For ScTaO4 (P2/c), we look for the strain along [001] under uniaxial stress at which the volume per atom equals 11.825 Å³ within a tolerance of 0.010 Å³. The answer is found by running r2SCAN calculations in VASP at several settings. Because runs are possible only at -1.5, 0, +1.5 and +3 %, any setting outside this list lies beyond what the data set can address.

The search begins at 0 %, where the result is 11.727 Å³. The value so far was too low, and since stretching a crystal usually gives it more volume, the search moved to +1.5 %, which gave 11.796 Å³. The previous step was in the right direction but too small. A run further on, at +3 %, returns 11.866 Å³. Between the neighbouring settings +1.5 % and +3 % the result passes the target of 11.825 Å³, but neither of them lands within the tolerance, and no setting satisfies the search. The nearest result belongs to +1.5 %, with 11.796 Å³. Interpolating linearly between the two gives an estimate of about +2.1 %.